Searching among crystals of space group P3m1 for a chosen elastic constant C13

Calculations with PET-MAD-S 1.6, run in UPET, are used here to find which of 9 crystals of space group P3m1 has an elastic constant C13 of 22 GPa, within a tolerance of 2 GPa, testing one candidate at a time. Previous calculations have established the mean nearest-neighbour distance of every candidate. These values are collected in the following table.

```
candidate    mean nearest-neighbour distance (Å)
ScAlBiN3                                   2.211
Zn2CdHgS4                                  2.410
YAlN2                                      1.978
AlGaIn4As6                                 2.546
MgZn2BeTe4                                 2.594
Mg3Zn4CdSe8                                2.491
Ga3SbAsN                                   2.253
Zn5HgTe3S3                                 2.468
GaAlSb2                                    2.666
```

Among crystals of space group P3m1, a larger mean nearest-neighbour distance has mostly gone together with a lower elastic constant C13 in earlier results, and the search makes use of this.

The first candidate is AlGaIn4As6, whose elastic constant C13 comes out at 30 GPa. The last result lies above the target, which calls for a larger mean nearest-neighbour distance. The candidate MgZn2BeTe4, at 2.594 Å, yields 23 GPa. This is close enough to the target of 22 GPa, so this crystal is the one the search was looking for, found after two runs.